We look for a crystal among 10 crystals that contain barium with a band gap of 2.057 eV. A result within 0.100 eV counts. Each candidate is calculated on its own with WC in FLEUR. The crystal structures were relaxed with PBE before these calculations. The table below gives the known mean atomic mass of every candidate.

```
candidate     structure  mean atomic mass (u)
BaNbSbO6           P312                  49.8
Ba2YNbO6          Fm-3m                  55.2
Ba2Sb            I4/mmm                 132.1
BaSr2AsP           P4mm                  83.7
Ba3BiP            P-6m2                 130.4
BaSrCa2N2Cl2        R3m                  50.5
Ba6SnPbO2         Fm-3m                 118.2
BaZrSe3        P6_3/mmc                  93.1
Ba3Sr             Fm-3m                 124.9
Ba3SrSb2           Immm                 123.9
```

Earlier results for crystals that contain barium show a trend. Those with a higher mean atomic mass mostly have a smaller band gap. I used this to choose the next candidate. The first candidate is Ba3SrSb2. Its band gap comes out as 0.000 eV. The value is too low, so the next crystal needs a lower mean atomic mass. We try BaSrCa2N2Cl2 (50.5 u) and get 1.521 eV. This is too low. So we pick a crystal with a lower mean atomic mass: BaNbSbO6, with 49.8 u. It gives 2.380 eV. At this point no candidate is left to try in the expected range. The search rule and the earlier results put the mean atomic mass of the wanted crystal between 49.8 u and 50.5 u. The closest we found was BaNbSbO6, at 2.380 eV. The search ends without a crystal that fits.